## Determination of the biaxial strain in its plane that yields a target maximum zone-centre phonon frequency without LO shift in CdH2O2 (single layer)

The question addressed here is at which biaxial strain in its plane the maximum zone-centre phonon frequency without LO shift of CdH2O2 (single layer) reaches 3849.9 cm⁻¹, within 1.0 cm⁻¹. It is answered by r2SCAN calculations in VASP. Within the present scheme, calculations are possible exclusively at -2, -1, 0, +1 and +2 %.

At 0 %, the first calculation yields 3859.3 cm⁻¹. This exceeds the target. To establish which way the value changes, a second run is made at -1 %, with the result 3865.4 cm⁻¹. Linear estimation from the last two results places the target near +1.5 %. The closest setting available is +2 %, where the value is 3850.1 cm⁻¹. Since this is within the tolerance, the search terminates here, having required three runs.